At which biaxial strain in the (001) plane does the band gap of Ge2SeS (Pmc2_1) reach 0.61 eV, within 0.02 eV? Calculations with LDA in GPAW answer the question. All structures used here had previously been relaxed with rev-vdW-DF2. Calculations are available only at -1.2, 0, +1.2 and +2.4 %.

At +1.2 %, the first calculation gives 1.07 eV. The value is too high, and a single run does not tell which direction to take, so a second run follows at 0 %, giving 0.85 eV. A straight line through the last two runs reaches the target at about -1.3 %. The nearest available setting is -1.2 %, which gives 0.62 eV. That is close enough to the target of 0.61 eV, and the search stops here.